Among 12 films that contain selenium, I looked for one with an electron affinity of 3.574 eV, within 0.080 eV, calculating the electron affinity with HSE06@PBE in GPAW for one candidate at a time. For the structures themselves, I relied on an earlier relaxation with PBEsol.

As a starting point, here are the band gaps of the candidates from earlier calculations.

```
candidate,crystal structure,film,band gap (eV)
KNaSe(110),half-Heusler,12.9 Å,2.666
MgZnSe2(11-20),P3m1,4.1 Å,3.868
MgZn3Se2S2(11-20),P3m1,5.9 Å,3.564
AlAgSe2(110),I-42d,10.4 Å,2.651
Cd2TeSe(110),–,"9 Å, Te at the surface",1.952
ZnSe2(110),Pa-3,8.8 Å,1.784
K4TeSe(11-20),R-3m,8.3 Å,2.396
NaBiSe2(11-20),R3m,9.8 Å,2.048
BiSbSe3(100),Pnma,11.6 Å,1.408
CsInSe3(010),P2_1/c,11.8 Å,2.561
CaSeO4(001),I4_1/a,8.7 Å,5.571
Cd3Te2Se(110),–,"14 Å, Se at the surface",1.692
```

For films that contain selenium, earlier results indicate that the electron affinity is mostly smaller where the band gap is larger. The choice of candidates followed this. The search began with BiSbSe3(100), which gave 4.083 eV. That is too high, so I took a crystal with a larger band gap next: NaBiSe2(11-20), with a band gap of 2.048 eV. It gave 3.627 eV. This is the crystal I was looking for, so the search ends here.